# Tuning the volume per atom of In3Pd8Sn (P-6m2) through the pressure

We want the pressure at which In3Pd8Sn (P-6m2) has a volume per atom of 16.20 Å³, give or take 0.06 Å³. To find it we run CHGNet 0.3.0 calculations with the chgnet package. What we have to work with is a fixed set of settings, namely 0, 4, 8 and 12 GPa.

We start at 12 GPa, which gives 15.93 Å³.

The value so far is too low, and since pressure lowers the volume per atom, the next setting to try is 8 GPa, which gives 16.23 Å³.

That is within the tolerance of the target, so the search stops here.